The search looked for a Debye temperature of 405.59 K, within 20.00 K, among 12 crystals of space group Cc. Each candidate was calculated in turn in MACE at the MACE-MPA-0 level. Below, each candidate is listed with its volume per atom, taken from earlier calculations.

```
candidate    volume per atom (Å³)
TiGeN2O                      15.9
MgAgAsS3                     23.1
Na4GeO3                      16.0
Si3Ge3N8                     11.7
SrGa2O4                      15.1
Lu4NbAlO10                   14.2
SiGeCSO                      17.1
AlP3O9                       12.2
GaCuHg2Se3S                  25.6
Si3Sn3N8                     13.7
Ge2PNO                       17.1
FeCoB2                        7.7
```

Among crystals of space group Cc, a larger volume per atom had mostly gone with a lower Debye temperature in earlier results. The choice was guided by this.

GaCuHg2Se3S was calculated first. Its Debye temperature was 186.43 K. A candidate with a smaller volume per atom was needed because the result was too low. SiGeCSO, with 17.1 Å³, gave 409.41 K. With this result the crystal sought was found, and no further candidates were calculated.